# Searching among crystals of space group R3m for a given maximum zone-centre phonon frequency without LO shift

Which of 13 crystals of space group R3m has a maximum zone-centre phonon frequency without LO shift of 883.7 cm⁻¹, within 20.0 cm⁻¹? The maximum zone-centre phonon frequency without LO shift is calculated with r2SCAN in the unnamed code, one candidate at a time. Earlier calculations give the mean nearest-neighbour distance for every candidate. The values are as follows.

\begin{tabular}{lr}
\hline
candidate & mean nearest-neighbour distance (Å) \\
\hline
Hg5Te2Se3 & 2.71 \\
HfVWC2 & 2.13 \\
Al2Ga2Sb3As & 2.58 \\
In4SbP3 & 2.59 \\
ZnCdSe2 & 2.50 \\
AlGa2In2As5 & 2.49 \\
ZnAlAsS & 2.36 \\
HgSnCO & 2.09 \\
Hg5Te4Se & 2.79 \\
Cd5Te2Se3 & 2.69 \\
AlIn4As2P3 & 2.52 \\
InBSbN & 1.89 \\
MgZn3SeS3 & 2.37 \\
\hline
\end{tabular}

The choice is guided by earlier results for crystals of space group R3m. In these, a larger mean nearest-neighbour distance mostly accompanies a lower maximum zone-centre phonon frequency without LO shift.

The first candidate is Cd5Te2Se3. Its maximum zone-centre phonon frequency without LO shift comes out as 193.8 cm⁻¹. This is too low, so a crystal with a smaller mean nearest-neighbour distance is next: InBSbN, with 1.89 Å. It gives 883.0 cm⁻¹. This is the crystal sought. The search ends after two runs.